Using PBEsol in VASP, I searched for the biaxial strain in the (001) plane that brings the density of ScTaIn2As2 (F222) to 8.89 g/cm³, within 0.02 g/cm³. The available settings are 0, +0.75, +1.5 and +2.25 %. No runs are possible between or beyond these values.

At +2.25 %, the first run gave 8.58 g/cm³. At this point the result was too low. It is known that stretching a crystal usually lowers its density, and that told me which side to search on. The next setting was +0.75 %, with a result of 8.78 g/cm³. Drawing a straight line through the last two results, I expected the target near −0.08 %. The closest setting I could use was 0 %, which gave 8.88 g/cm³. Since this lies within the tolerance, no further runs were needed. The search took three runs in total.

All runs mentioned so far are listed below in the order in which they were run.

| strain (%) | density (g/cm³) |
|---|---|
| 2.25 | 8.58 |
| 0.75 | 8.78 |
| 0 | 8.88 |